So here's the problem: of 9 films that contain lithium, which one has a band gap of 2.31 eV, to within 0.09 eV? We'll compute the band gap one candidate at a time, with PBEsol in VASP.

We can start from what earlier calculations tell us, namely the mean nearest-neighbour distance of each candidate:

\begin{tabular}{lrrr}
\hline
candidate & crystal structure & film & mean nearest-neighbour distance (Å) \\
\hline
NaLiSb2Se4(010) & Cm & 8.6 Å & 2.61 \\
Li2GePbS4(100) & I-42m & 9.7 Å & 2.36 \\
Li2Pt3B(001) & P4\_332 & 6.8 Å & 2.24 \\
Li2ZrN2(10-11) & P-3m1 & 7.5 Å & 1.94 \\
Li3Al2GaO6(100) & C2/m & 13.0 Å & 1.90 \\
Li2TiO3(010) & C2/c & 12.8 Å & 1.93 \\
Li2CdGe2Sn(11-20) & R3m & 6.7 Å & 2.69 \\
Li9BiSb2(001) & Immm & 13.9 Å & 2.75 \\
Li3Sb(110) & Fm-3m & 4.6 Å & 2.64 \\
\hline
\end{tabular}

So for films that contain lithium, the earlier results suggest a rule: when the mean nearest-neighbour distance is larger, the band gap is mostly smaller. We use that to pick candidates.

The first candidate is Li2CdGe2Sn(11-20), which gives 0.00 eV. Since that's too low, we look for a smaller mean nearest-neighbour distance. For Li3Al2GaO6(100) the mean nearest-neighbour distance is 1.90 Å, and the result is 2.46 eV. A straight line through the last two results puts the target at a mean nearest-neighbour distance of about 1.95 Å. Of the crystals left, Li2ZrN2(10-11) comes nearest with 1.94 Å, and it gives 0.97 eV. The result is below the target, so we pick a crystal with a smaller mean nearest-neighbour distance, namely Li2TiO3(010) at 1.93 Å, and get 1.92 eV. So where does that leave us? Going by the results so far and the rule we used to steer the search, the crystal we want should have a mean nearest-neighbour distance somewhere between 1.90 Å and 1.93 Å. None of the candidates we haven't tried yet falls in that window. The closest we got was Li3Al2GaO6(100), at 2.46 eV, so after four runs this is where the search ends without a match.